**The strain along [100] under uniaxial stress that gives Ba2MnHgO4 (P4/mmm) a chosen volume per atom**

At what strain along [100] under uniaxial stress does the volume per atom of Ba2MnHgO4 (P4/mmm) come to 17.973 Å³, within a tolerance of 0.010 Å³? Calculations with PBEsol in VASP 6.6.1 are used to find out. For this question the available runs cover 0, +0.75, +1.5 and +2.25 % only.

Starting at 0 %, the calculation gives 17.884 Å³.

So far the result is too low. It is known that stretching a crystal usually gives it more volume, so +0.75 % is the natural next step, and it gives 17.944 Å³.

Since the target has not yet been reached, the search continues in the same direction to +1.5 %, where the result is 18.006 Å³.

Although +0.75 % and +1.5 % are adjacent settings whose results enclose the target of 17.973 Å³, neither falls within the tolerance, so the search finds no match. Of the two, +0.75 % comes closest at 17.944 Å³. A linear interpolation between them suggests the target would be reached near +1.10 %.